## A screen of crystals that contain selenium for a chosen minimum direct gap

Target: a minimum direct gap of 1.34 eV, within 0.04 eV, from a pool of 12 crystals that contain selenium. Each run covers one candidate, using PBE+D3(BJ) in GPAW.

Earlier calculations give the volume per atom of each candidate, listed below.

| candidate | volume per atom (Å³) |
|---|---|
| TiSn4SeS9 (P3m1) | 21.9 |
| Ga2SeS (P2_1/m) | 22.3 |
| WTeSe (P-3m1) | 21.9 |
| W2SeS3 (Pmm2) | 18.0 |
| ZrHf2Se6 (P-3m1) | 24.3 |
| Zn2TeSe (P3m1) | 25.3 |
| Mo2TeSe2S (P2_1/m) | 20.6 |
| MoSeS (C2/m) | 18.5 |
| Ga4SeS3 (Cm) | 22.5 |
| WMoSe4 (Pm) | 20.2 |
| WSeS (R3m) | 18.5 |
| CdSe (zinc blende) | 28.4 |

Earlier results for crystals that contain selenium show that those with a larger volume per atom mostly have a smaller minimum direct gap. This guides the choice of candidates. The first candidate is WMoSe4, with a minimum direct gap of 1.25 eV. The value lies below the target. Next is MoSeS, whose volume per atom of 18.5 Å³ is smaller, and it gives 1.33 eV. Here the search ends, since this is the crystal that was looked for.